This entry records a search among 10 films that contain sulfur for one with an electron affinity of 4.121 eV, within 0.060 eV. Candidates are calculated one after another with PBEsol, using GPAW 26.7.0. Before these calculations, the structures had been relaxed using LDA. Previously calculated values of the band gap are as follows for each candidate.

\begin{tabular}{lrrr}
\hline
candidate & crystal structure & film & band gap (eV) \\
\hline
AlInS3(10-10) & P6\_3/mmc & 13.5 Å & 0.773 \\
ZrSnS4(110) & Imma & 10.2 Å & 1.156 \\
PbS(001) & rock salt & 17.5 Å & 0.793 \\
ZrPbS3(010) & Pnma & 3.7 Å & 1.993 \\
HfSnS3(010) & Pnma & 5.5 Å & 1.519 \\
Sb4Te3S3(010) & C2/m & 4.1 Å & 1.292 \\
SiS2(110) & I-42d & 17.1 Å & 2.395 \\
Sc2SeS2(100) & I-4m2 & 7.6 Å & 0.438 \\
ZnHg2Te2S(010) & – & 13 Å, S at the surface & 0.305 \\
Cd2TeS(11-20) & P3m1 & 4.3 Å & 2.331 \\
\hline
\end{tabular}

Candidates are picked using a trend seen in earlier results for films that contain sulfur, where a larger band gap mostly goes with a smaller electron affinity.

The search starts with Sc2SeS2(100), which gives 5.251 eV. As the result is too high, the search moves to a larger band gap, choosing ZrPbS3(010) (1.993 eV). This gives 4.071 eV. At 4.071 eV, ZrPbS3(010) falls within the tolerance, and the search ends after two runs.